We search 13 crystals that contain tellurium for an elastic constant C13 of 11 GPa, within 1 GPa, calculating one candidate after another with PBE as implemented in VASP 6.6.1.

For reference, the following table lists the mean nearest-neighbour distance of each candidate, taken from earlier calculations.

```
candidate          mean nearest-neighbour distance (Å)
Mg4TeSe3 (R3m)                                   2.617
HgCdTe2 (P-4m2)                                  2.873
MgCd3Te2S2 (P3m1)                                2.633
MgCd2Te3 (P6_3mc)                                2.844
HgCdTe2 (R3m)                                    2.872
Li2SnTeO6 (R3)                                   1.972
MgZnCdTe3 (P3m1)                                 2.756
Zn4TeSeS2 (P-4m2)                                2.436
ZrGeTe (P4/nmm)                                  2.878
Mg2HgTe2S (P3m1)                                 2.660
Mg2ZnHgTe4 (R3m)                                 2.777
Zn4CdTeS4 (R3m)                                  2.407
GaTlTe2 (I4/mcm)                                 2.881
```

Among crystals that contain tellurium, earlier results indicate that the mean nearest-neighbour distance and the elastic constant C13 tend to move in opposite directions. This is used to guide the choice. Starting with ZrGeTe, the calculation gives 40 GPa. The last result is too high, which points to a crystal with a larger mean nearest-neighbour distance. For GaTlTe2, with 2.881 Å, we get 11 GPa. That settles it: this is the crystal the search set out to find.